We require the biaxial strain in the (001) plane that brings the density of Nb (bcc) to 8.46 g/cm³ (tolerance 0.01 g/cm³). Runs were made with LAMMPS at the EAM level. Calculations can only be run at the following settings: -1.5, -0.75, 0, +0.75 and +1.5 %.

The first run, at 0 %, gives 8.52 g/cm³. Because stretching a crystal usually lowers its density, a value that is too high points towards +0.75 %. That setting is run next and yields 8.46 g/cm³. This meets the target of 8.46 g/cm³ within tolerance. The search is complete after two runs.